We look for the strain along [110] under uniaxial stress at which Li3AgBrCl3 (I4mm) has a uniaxial stress of 0.59 GPa. A deviation of up to 0.07 GPa is accepted. The calculations use PBE in the unnamed plane-wave code. We can run calculations at the following settings only: -2, -1, +1 and +2 %.

The search starts at +1 %. The result is 0.34 GPa. The current value is too low. From physics, more stretching needs more tensile stress. The search therefore moves to +2 %. This run gives 0.61 GPa. The result lies within the tolerance. The search took two runs in total. By interpolation, the setting for exactly 0.59 GPa is about +1.93 %.